Here the question is which of 12 crystals that contain indium reaches an effective electron mass of 0.091 mₑ, give or take 0.020 mₑ. The effective electron mass is computed for one candidate at a time, with rev-vdW-DF2 in CP2K. All calculations start from structures previously relaxed with PBEsol. For each candidate, the minimum direct gap is available from earlier calculations:

\begin{tabular}{lr}
\hline
candidate & minimum direct gap (eV) \\
\hline
AlInP2 (P3m1) & 1.5 \\
Sc2InBN4 (P2/m) & 1.2 \\
Sc3In2N5 (C2/m) & 1.4 \\
Al2GaIn3N6 (Cm) & 0.9 \\
Al2In5N7 (C2) & 0.6 \\
In2Ge2O7 (C2/m) & 2.0 \\
LiHf2InO6 (Pmm2) & 2.3 \\
YSc2In2N5 (Immm) & 1.2 \\
Sc4InN5 (I4/m) & 1.5 \\
YSc2InN4 (P2/m) & 0.8 \\
AlGaIn3P5 (Imm2) & 1.1 \\
GaInO3 (P6\_3/mmc) & 1.7 \\
\hline
\end{tabular}

For crystals that contain indium, earlier results suggest that the effective electron mass is mostly larger where the minimum direct gap is larger. We use this as a guide.

We start with In2Ge2O7, which gives 0.234 mₑ. The result lies above the target, so we pick AlInP2, whose minimum direct gap of 1.5 eV is smaller. Its result is 0.364 mₑ. This goes against the rule: AlInP2 is further from the target, not closer. The minimum direct gap evidently does not decide everything, and the search goes on. Since the result is above the target, the next candidate should have a smaller minimum direct gap. We choose YSc2InN4 (0.8 eV), which gives 0.279 mₑ. This is too high, so we move to a crystal with a smaller minimum direct gap: Al2In5N7, with 0.6 eV. It gives 0.082 mₑ. With this result inside the tolerance, the search stops here, after four runs.